Task: find the biaxial strain in the (010) plane that brings the density of Ru2SiGe (P2_1) to 9.167 g/cm³. The result may deviate by 0.020 g/cm³. We compute with r2SCAN in VASP. The search is limited to the settings -1.2, 0, +1.2 and +2.4 %.

We start at +2.4 %. The result is 8.966 g/cm³. The value so far is too low. We know that stretching a crystal usually lowers its density. The next setting is therefore +1.2 %. It gives 9.077 g/cm³. The linear estimate from the last two runs is about +0.2 %. We run the nearest setting, 0 %. The result is 9.181 g/cm³. This is within the tolerance. The search ends.

The next table gives each run from this solution in sequence.

| strain (%) | density (g/cm³) |
|---|---|
| 2.4 | 8.966 |
| 1.2 | 9.077 |
| 0 | 9.181 |